We calculate the volume per atom of 13 crystals that contain sulfur with PET-OMat-S in UPET, one candidate at a time, until one comes within 0.50 Å³ of 24.96 Å³. For every candidate the mean atomic mass is known in advance, as shown here.

| candidate | mean atomic mass (u) |
|---|---|
| Cd4Se3S (Cm) | 90 |
| Ti2FeSeS3 (Cm) | 47 |
| Sc2Ge2Te4S (Cm) | 86 |
| GeSnS2 (P4/mmm) | 64 |
| LiGaS2 (I-42d) | 35 |
| LiFeS2 (C2/m) | 32 |
| MgS3 (Pmm2) | 30 |
| Li2TiCu2S4 (I-42m) | 35 |
| AlGa2Ag3S6 (P31c) | 57 |
| Ba3WS6 (Fm-3m) | 79 |
| Zn2TeS (P6_3mc) | 73 |
| Zr3S4 (Cmmm) | 57 |
| Ag2HgSnSe2S2 (C2) | 95 |

Among crystals that contain sulfur, a higher mean atomic mass has mostly gone with a larger volume per atom in earlier results, and the search uses this to choose candidates.

To begin, we calculate Sc2Ge2Te4S and obtain 27.78 Å³.

We need to come down, so we try Zn2TeS, whose mean atomic mass of 73 u is lower. The calculation gives 24.81 Å³.

This crystal meets the target within the tolerance. The search took two runs in total.